Which of 16 crystals that contain nitrogen has an effective electron mass of 0.098 mₑ, to within 0.010 mₑ? To answer this, candidates are calculated one after another with PBE, using Quantum ESPRESSO 7.5.

Earlier calculations provide the minimum direct gap for every candidate, as set out in the following table.

| candidate | structure | minimum direct gap (eV) |
|---|---|---|
| Sc4GaN5 | R-3m | 1.373 |
| Zr2SN2 | P-3m1 | 1.643 |
| RbMgScN2 | P-4m2 | 2.159 |
| Hf3Si3N8 | R-3m | 1.908 |
| Hf2SiN4 | I-42d | 1.784 |
| AlGaIn2N4 | I-42m | 0.654 |
| Al2GaSbN2 | P2_1 | 1.125 |
| YAl4N5 | I4/m | 2.811 |
| Y2Al3BN6 | P3m1 | 1.752 |
| Si3N4 | P6_3/m | 4.448 |
| Sc4AlInN6 | C2 | 1.754 |
| Si4GePbN8 | I-4 | 1.890 |
| Ba2Hf2N3F3 | P-4m2 | 2.271 |
| Al3GaInN5 | R3m | 1.193 |
| ScAlInN3 | P-3m1 | 1.481 |
| YAlGaN3 | P2_1 | 2.591 |

Earlier results for crystals that contain nitrogen show that those with a larger minimum direct gap mostly have a larger effective electron mass, and this guides the choice of candidates. The first candidate is Y2Al3BN6, whose effective electron mass comes out as 0.253 mₑ. The result lies above the target. Accordingly, AlGaIn2N4 was selected, whose minimum direct gap of 0.654 eV is smaller. Its calculation yielded 0.097 mₑ. This crystal is therefore the one sought, and the search is concluded after two runs.